rSCAN calculations in VASP 6.6.1 are run one candidate at a time to find which of 14 crystals that contain sulfur has a minimum direct gap of 1.849 eV, within 0.070 eV. Structures used here come from an earlier relaxation with PBEsol. For every candidate, the mean atomic mass is known in advance:

| candidate | structure | mean atomic mass (u) |
|---|---|---|
| Pb5Se2S3 | R-3m | 129.01 |
| Y8Te3SO8 | P4/mmm | 62.70 |
| Cd2Sn2SeS3 | Pm | 79.67 |
| ZnBe3SO3 | Pm | 21.56 |
| TaCuS3 | Pnma | 68.14 |
| ZrTiPb2S6 | Amm2 | 74.59 |
| Mg3Zn2S5 | Immm | 36.40 |
| Mg4TeS3 | P3m1 | 40.12 |
| ZrTiS4 | P-4m2 | 44.56 |
| CdHgSeS | R3m | 106.01 |
| TiSnPb2S6 | Amm2 | 77.33 |
| Cd4Hg2Se3S3 | P3m1 | 98.66 |
| Cd4Pb2Se3S3 | P3m1 | 99.76 |
| CsLuS2 | P6_3/mmc | 93.00 |

The choice is guided by earlier results for crystals that contain sulfur: those with a higher mean atomic mass mostly have a smaller minimum direct gap.

First, TaCuS3 is calculated, giving 0.531 eV. Since the result is too low, ZnBe3SO3 is chosen for its lower mean atomic mass (21.56 u). It gives 1.963 eV. Drawing a straight line through the last two results points to a mean atomic mass of about 25.27 u. Mg3Zn2S5, with 36.40 u, is nearest among those left and gives 1.861 eV. With the target of 1.849 eV met within the tolerance, this crystal is the one that was looked for.